Which of these 13 films that contain magnesium has a surface energy of 1.834 J/m², within 0.060 J/m²? We calculate the surface energy with SevenNet-0 in SevenNet, one candidate at a time. Earlier calculations provide the mean nearest-neighbour distance for all candidates, listed here.

```
candidate       crystal structure    film  mean nearest-neighbour distance (Å)
MgHgSe2(11-20)                R3m   6.4 Å                               2.5754
MgZnSeS(11-20)               P3m1   4.0 Å                               2.3684
MgF2(001)                  rutile   7.7 Å                               1.9332
MgCdSe2(11-20)               R-3m   5.9 Å                               2.7286
Mg4ZnO5(010)                 Immm   8.4 Å                               2.1123
MgO(110)                rock salt  19.3 Å                               2.0894
MgPb(100)                    Pmma  16.0 Å                               3.2219
MgCd3(111)             Cu3Au type   7.7 Å                               3.1391
Mg3CdO4(010)                 C2/m   4.6 Å                               2.1090
MgPbSeS(11-20)              P-6m2   3.9 Å                               2.6293
Mg4HgTe5(100)                 I-4   5.1 Å                               2.7233
MgCd2S3(11-20)               P3m1   8.2 Å                               2.4649
MgCd2C3N6(010)               C2/m  10.3 Å                               1.4921
```

Earlier results for films that contain magnesium show that those with a larger mean nearest-neighbour distance mostly have a lower surface energy. We use this to guide the choice. The first candidate is MgPb(100), and its surface energy comes out as 0.263 J/m². Too low. We therefore choose MgO(110), with a smaller mean nearest-neighbour distance of 2.0894 Å, and obtain 2.123 J/m². From the last two results, a straight line suggests a mean nearest-neighbour distance of roughly 2.2654 Å. Among the candidates still open, MgZnSeS(11-20) is closest with 2.3684 Å. It gives 0.337 J/m². The linear estimate gives a mean nearest-neighbour distance of about 2.1345 Å. The nearest candidate left is Mg4ZnO5(010), whose mean nearest-neighbour distance is 2.1123 Å, and its result is 0.814 J/m². To bring the result up, we pick a crystal with a smaller mean nearest-neighbour distance, namely Mg3CdO4(010) at 2.1090 Å. The calculation gives 1.868 J/m². So this crystal fits the target within the tolerance, and we stop here.